Data for Al2O3 (R-3c): in-plane stress against biaxial strain in the (0001) plane

For Al2O3 (R-3c), the biaxial strain in the (0001) plane is to be found at which the in-plane stress equals 10.08 GPa to within 1.00 GPa. The question is answered by calculations with PBE+D3(BJ), using CP2K 2026.2. No settings other than -2, -1, +1 and +2 % were considered in the calculations.

The value obtained in the first run, at -2 %, is -12.10 GPa.

The next run used +1 %, which gave 5.44 GPa. This setting was chosen on the side indicated by physics, since more stretching needs more tensile stress and the preceding value was too low.

The last two runs, joined by a straight line, place the target at about +1.8 %. At +2 %, the nearest setting available, 10.50 GPa is obtained.

The target 10.08 GPa is thereby reached within the tolerance, and no further runs were made.